For Ga4Sb3As (Cm), the volume per atom is to reach 28.573 Å³, within 0.070 Å³. The biaxial strain in the (001) plane needed for this is found with PBE calculations in GPAW. Values can be obtained at -1, 0, +1 and +2 %, but not in between.

The search starts at 0 %. This gives 28.403 Å³.

So far the value is too low. It is known that stretching a crystal usually gives it more volume. The search therefore moves to +2 %, which gives 29.123 Å³.

The results at 0 % and +2 % enclose the target. The next run is at +1 %, which lies between them. It gives 28.761 Å³.

No setting meets the target of 28.573 Å³. It lies between the results for 0 % and +1 %, which are neighbours. Both miss the tolerance. The nearest result is 28.403 Å³, from 0 %. Linear interpolation puts the target at about +0.5 %.

The table that follows summarises the runs. Their order is the order of calculation.

```
strain (%)  volume per atom (Å³)
0                         28.403
2                         29.123
1                         28.761
```